# Adjusting the isotropic strain to reach a wanted pressure in CaSe (rock salt)

Our target is a pressure of −1.80 GPa for CaSe (rock salt), with a tolerance of 0.10 GPa. The quantity to vary is the isotropic strain. Calculations are done with PBEsol in the unnamed code. The allowed settings are -3, -2.5, -2, -1.5, -1, -0.5, +0.5, +1, +1.5, +2 and +3 %, and no others.

The first run is at +1 %. It gives −1.46 GPa. We have a value that is too high. It is known that compressing the lattice raises the pressure. That points the search toward +3 %. With +3 % we obtain −3.84 GPa. From the last two points, a straight line predicts the target at roughly +1.29 %. We choose +1.5 %, which is closest. The result is −2.12 GPa. The results for +1 % and +1.5 % lie on either side of −1.80 GPa. These two settings are neighbours. Neither is within the tolerance. We therefore keep +1.5 %, whose result is −2.12 GPa. The target would be reached at about +1.26 % on a straight line between them.